Goal: find which of 17 crystals of space group Fm-3m has a Debye temperature of 247 K, within 20 K. The Debye temperature is calculated for one candidate at a time with SevenNet-0 in SevenNet 0.13.0. From earlier calculations, mean nearest-neighbour distance for each candidate is as follows.

| candidate | mean nearest-neighbour distance (Å) |
|---|---|
| CsGaCl3 | 2.7385 |
| SrHf2PbO6 | 2.2460 |
| K2NbSbO6 | 2.1881 |
| ZrTaCl6 | 2.4541 |
| Sr2CuAsO6 | 2.0571 |
| Ba2TiPbO6 | 2.2083 |
| HfNbCl6 | 2.4454 |
| HfFeIr6 | 2.7535 |
| Ca6SnO8 | 2.2754 |
| Rb2SiF6 | 2.0214 |
| CaTa2O6 | 2.0754 |
| Ba2ZrRuO6 | 2.2222 |
| Sr2TiTaO6 | 2.1724 |
| Ca2TaAlO6 | 2.0694 |
| BaCaSn2O6 | 2.2364 |
| Ca2TiMnO6 | 2.0653 |
| Ba6SnPbO2 | 2.9989 |

In crystals of space group Fm-3m, mean nearest-neighbour distance is a useful guide, since earlier results mostly pair a larger mean nearest-neighbour distance with a lower Debye temperature.

A first calculation for Ba2TiPbO6 gives 422 K. Since the value is too high, ZrTaCl6 is tried next for its larger mean nearest-neighbour distance of 2.4541 Å. It gives 258 K. Found after two runs: this crystal is within the tolerance of the target value.